Runs with PBEsol in VASP are used to pin down the biaxial strain in the (0001) plane at which the volume per atom of In2AsN (P3m1) equals 21.20 Å³, to within 0.03 Å³. For reference, the available settings are -1, -0.5, 0, +0.5 and +1 %, and no others.

First run at +1 %: 21.54 Å³. 0 % was chosen next because stretching a crystal usually gives it more volume and the last value was too high. It comes out at 21.26 Å³. That step helped but fell short, and the next run goes on to -0.5 %. Result: 21.12 Å³. No setting hits the target. -0.5 % and 0 % are neighbours and 21.20 Å³ lies between their results, but neither is within the tolerance. Closest is 0 % at 21.26 Å³. A straight line between the two reaches 21.20 Å³ at about -0.21 %.